Which pressure brings TaVO5 (P2_1/m) to the wanted band gap?

We calculate the band gap of TaVO5 (P2_1/m) with r2SCAN in VASP at several values of the pressure, and stop when it reaches 1.849 eV within 0.005 eV. At present the workflow accepts just the settings 0, 5, 10 and 20 GPa.

Our first run uses 5 GPa and returns 1.873 eV. This is too high, and one run does not show which way to go, so we make a second run at 20 GPa. It gives 1.959 eV. By a linear estimate, the target lies at about 0.8 GPa. The run at 0 GPa, the nearest available setting, gives 1.852 eV. The result matches 1.849 eV within the tolerance, and the search stops after three runs.